### Search of crystals that contain lanthanum for a set value of elastic constant C13

The aim is to find which of 17 crystals that contain lanthanum has an elastic constant C13 of 90.89 GPa, to within 3.00 GPa. The elastic constant C13 is calculated with MACE-MPA-0 in MACE, one candidate at a time. The following table lists the formation energy of the candidates, drawn from calculations carried out earlier.

| candidate | structure | formation energy (eV/atom) |
|---|---|---|
| LaCdPO | R-3m | -1.88 |
| LaCu3S3 | R-3 | -0.89 |
| RbLaBi | I4/mmm | -0.56 |
| LaBiO3 | P-3m1 | -2.48 |
| La4P2S3 | P-6m2 | -1.62 |
| Ba2LaSbO6 | R-3 | -2.78 |
| LaAlO3 | R-3c | -3.47 |
| LaLuCu2Te2O2 | P4mm | -1.90 |
| LaScRu2O6 | R3 | -2.20 |
| BaLaBi | I4/mmm | -0.78 |
| La2GaAgAu4 | R-3m | -0.63 |
| RbLaAu4O8 | I-4 | -1.08 |
| LaAlGa2O6 | R3 | -2.60 |
| LaAl3O6 | R3 | -3.17 |
| LaRhSb | P-62m | -0.97 |
| LiLaIn6 | P4/mmm | -0.31 |
| LaY3P4 | I4/mmm | -1.60 |

The choice is guided by earlier results for crystals that contain lanthanum: within that group, those with a higher formation energy mostly show a lower elastic constant C13. Beginning with Ba2LaSbO6, the result is 81.32 GPa. The value is too low. A crystal with a lower formation energy is taken next, LaAl3O6 (-3.17 eV/atom), and gives 90.80 GPa. The crystal sought has therefore been found, after two runs.